## Screening crystals of space group R3m that contain phosphorus for a given effective hole mass

The aim is to find which of 9 crystals of space group R3m that contain phosphorus has an effective hole mass of 0.119 mₑ, within 0.007 mₑ. The effective hole mass is calculated for one candidate at a time, with LDA in SIESTA 5.4.2. Before these calculations, all structures were relaxed with PBE.

Earlier calculations provide the band gap of the candidates. The following table summarises them.

<table>
<tr><th>candidate</th><th>band gap (eV)</th></tr>
<tr><td>AlGaAsP</td><td>1.0</td></tr>
<tr><td>Ga5As2P3</td><td>0.7</td></tr>
<tr><td>Li2Zn2AsP</td><td>0.9</td></tr>
<tr><td>AlInAsP</td><td>1.0</td></tr>
<tr><td>AlGa3InP5</td><td>1.0</td></tr>
<tr><td>AlGaSbP</td><td>0.3</td></tr>
<tr><td>Al2In3P5</td><td>1.1</td></tr>
<tr><td>Al2AsP</td><td>1.3</td></tr>
<tr><td>Al5As2P3</td><td>1.2</td></tr>
</table>

Among crystals of space group R3m that contain phosphorus, a larger band gap mostly goes with a larger effective hole mass, as earlier results show. The search uses this to choose the next candidate.

The first candidate is AlGaAsP. Its effective hole mass comes out as 0.201 mₑ. Since the result is too high, Ga5As2P3 is chosen next for its smaller band gap of 0.7 eV. It yields 0.122 mₑ. The result meets the target of 0.119 mₑ within the tolerance. This crystal is the one sought, and the search ends after two runs.